Our task is to find the strain along [110] under uniaxial stress at which ScInN2 (P4/mmm) has a band gap of 1.465 eV, within 0.010 eV. We shall do this by running HSE06 calculations in VASP 6.6.1. Note for beginners: the structures were not relaxed with the same method. That step was done beforehand with PBE. Only the following settings are available for the runs: 0, +1.2, +2.4 and +3.6 %.

Our first calculation is at +3.6 %. The result is 1.176 eV. Because the first run was already at an extreme setting and came out too low, only settings in the other direction remain. We therefore move to +2.4 %, which gives 1.272 eV.

The last two runs define a straight line, which crosses the target near 0.0 %. The closest setting on offer is 0 %. It gives 1.464 eV. This is near enough to 1.465 eV, so we stop after three runs.